We want to find the strain along [0001] under uniaxial stress at which TeSeO6 (R-3) has a minimum direct gap of 2.92 eV, to within 0.02 eV, using evGW0@r2SCAN in VASP 6.6.1. The crystal structures used here had been relaxed beforehand with r2SCAN. Only the settings -1.2, 0, +1.2 and +2.4 % are available for runs, so the search is limited to these.

A first run at 0 % comes out at 3.05 eV. Since the value is too high and one point alone gives no direction, we try +2.4 % next, which yields 2.79 eV.

From a straight line through the previous two points, the target should lie at roughly +1.2 %. Running at the nearest setting, +1.2 %, gives 2.93 eV. This meets the tolerance, and the search is finished.